Sought: the share of S replaced by Se that gives Sn2Pb3S5 (C2/m) a lattice parameter a of 14.378 Å, within 0.020 Å. All runs were made with PET-OMat-S in UPET 0.3.1. No settings other than 0, 40, 60, 80 and 100 % were considered in the calculations.

First, a run at 40 % is performed, giving 14.141 Å. This is too low, and the direction cannot be told from one run, so a second run is made at 60 %, giving 14.225 Å. By a linear estimate from the last two runs, the target lies at about 96 %. The run is made at the nearest available setting, 100 %, and gives 14.438 Å. The target is estimated at about 89 % by a straight line through the two latest runs. The nearest setting that can be used is 80 %, and it gives 14.331 Å. No setting met the tolerance. The target 14.378 Å lies between the results for the neighbouring settings 80 % and 100 %, but neither result falls within the tolerance. The closest result, 14.331 Å, was obtained with 80 %. A linear interpolation between the two results reaches the target at about 89 %.